A search was undertaken among 9 crystals that contain chlorine for a density of states near the Fermi level of 0.47 states/eV per atom, within 0.01 states/eV per atom. Candidates are treated individually, with r2SCAN in VASP. Structural relaxation had been carried out in advance with PBE+D3(BJ), and the resulting geometries were used as given. Each candidate's mean atomic mass, known beforehand, is given in the following table.

```
candidate           mean atomic mass (u)
ZrMoPCl (Pmm2)                     63.40
ZnCuCl4 (P-4m2)                    45.12
WMoP2Cl2 (P-6m2)                   68.77
MgMnPCl (R3m)                      36.42
TaSbAs2Cl2 (P3m1)                  87.24
NbSbP2Cl2 (P3m1)                   57.92
BeCuCl4 (P-4m2)                    35.73
CrWAs2Cl2 (P-6m2)                  76.10
TaSbAs2Cl2 (P-6m2)                 87.24
```

The choice among the candidates draws on earlier results for crystals that contain chlorine, in which those with a higher mean atomic mass mostly also have a higher density of states near the Fermi level.

The first candidate is WMoP2Cl2, whose density of states near the Fermi level comes out as 0.68 states/eV per atom. The last result is too high, so a crystal with a lower mean atomic mass was taken next: MgMnPCl, with a mean atomic mass of 36.42 u. It gave 0.29 states/eV per atom. The last result is too low, so a crystal with a higher mean atomic mass was taken next: ZrMoPCl, with a mean atomic mass of 63.40 u. It gave 0.42 states/eV per atom. After three runs, the search is closed without a suitable crystal. The results obtained, read together with the guiding rule, place the required mean atomic mass between 63.40 u and 68.77 u. No untried candidate lies within these bounds. The nearest value recorded was 0.42 states/eV per atom, for ZrMoPCl.